To find the strain along [001] under uniaxial stress at which VPt (Pmma) has a Fermi velocity of 4.06 ×10⁵ m/s, within 0.01 ×10⁵ m/s, a series of HSE06 calculations was run in the unnamed code. Runs can be performed at 0, +1.5, +3 and +4.5 %, and at no settings in between.

A first calculation at 0 % returns 4.17 ×10⁵ m/s.
The opening run sat at one end of the available settings, and the value it produced was too high. The remaining candidates all lie on one side, so +1.5 % comes next. Its result is 4.13 ×10⁵ m/s.
From the last two runs, a linear estimate puts the target at about +4.1 %. The closest setting available is +4.5 %, and there the result is 4.01 ×10⁵ m/s.
A straight line through the last two runs reaches the target at about +3.3 %. The nearest available setting is +3 %, which gives 4.06 ×10⁵ m/s.
That value is close enough to the target of 4.06 ×10⁵ m/s, and no further runs are needed.